The question here is at which biaxial strain in the (0001) plane the density of Te (P3_121) reaches 6.53 g/cm³, within 0.01 g/cm³. We answer it with PET-OMat-S+D3(BJ) calculations in UPET. The settings we can run are -2.4, -1.6, -0.8 and 0 %, and those are the only ones available to us.

A first run at 0 % gives 6.47 g/cm³. Here the physics tells us where to go: stretching a crystal usually lowers its density. Our value is too low, so we step to −0.8 % and get 6.50 g/cm³. If we draw a straight line through the last two points, it hits the target near −1.60 %. So we run at −1.6 %, the closest available setting, and get 6.53 g/cm³. Close enough, so no further runs are needed.